The question is which pressure brings the mean nearest-neighbour distance of Cu3SbP (P-6m2) to 2.2044 Å, within 0.0040 Å. Runs with PBEsol in VASP are used to find it. Runs could be carried out at 0, 5, 10 and 15 GPa and at no other setting.

A first calculation is made at 0 GPa. It yields 2.2630 Å.
It is known that pressure usually brings the atoms closer together. With the current value too high, this fixes the side on which the next setting lies. The run at 5 GPa gave 2.2315 Å.
Drawing a straight line through the last two points places the target near 9.3 GPa. At 10 GPa, the nearest setting, the result is 2.2054 Å.
This result lies within the tolerance, so the search ends here.